# Searching among crystals that contain lithium for a target bulk modulus

Among 8 crystals that contain lithium, we look for a bulk modulus of 48.4 GPa, within 2.0 GPa. The bulk modulus of each candidate is calculated in turn, with SevenNet-0 in SevenNet 0.13.0.

Before starting, it helps to look at what is already known. The formation energy of each candidate has been calculated before and is given below.

```
candidate          formation energy (eV/atom)
LiAgO (P-42m)                           −0.87
Li2CdSnS4 (I-42m)                       −0.87
LiTaO2 (P6_3/mmc)                       −2.33
Li2MgSnSe4 (Pc)                         −0.95
LiLa3In4 (I4mm)                         −0.50
LiTaO3 (Cmcm)                           −2.60
Sr2LiRuO6 (I4/m)                        −1.91
Ba2LiRuO6 (Fm-3m)                       −1.91
```

Among crystals that contain lithium, a higher formation energy has mostly gone with a lower bulk modulus in earlier results. This tells us where to look first.

We begin with LiTaO2, which gives 162.7 GPa. Too high. We therefore choose LiLa3In4, with a higher formation energy of −0.50 eV/atom, and obtain 41.9 GPa. To bring the result up, we pick a crystal with a lower formation energy, namely LiAgO at −0.87 eV/atom. The calculation gives 49.3 GPa. That is within the tolerance, so this crystal is the one we wanted.